I want the strain along [001] under uniaxial stress at which Al2Ga2PN3 (Cm) has a volume per atom of 12.912 Å³, to within 0.010 Å³. The runs are r2SCAN calculations in VASP 6.6.1. The settings available to me are -2, -1, 0, +1 and +2 %, and no others.

At 0 % the first run gives 12.985 Å³. Stretching a crystal usually gives it more volume. With the current value too high, that points me to −1 %, and the run there gives 12.912 Å³. Close enough to 12.912 Å³. I stop the search after two runs.